For Al6AsP5 (P-4m2) I look for the pressure that brings the mean nearest-neighbour distance to 2.3782 Å, give or take 0.0020 Å, using GFN1-xTB in tblite. Runs are possible at 0, 1, 2, 3 and 4 GPa only, so I have to work with those points.

I start at 0 GPa, which gives 2.3998 Å. Pressure usually brings the atoms closer together. With the current value too high, that points me to 2 GPa, and the run there gives 2.3784 Å. The result matches the target of 2.3782 Å closely enough, so I end the search.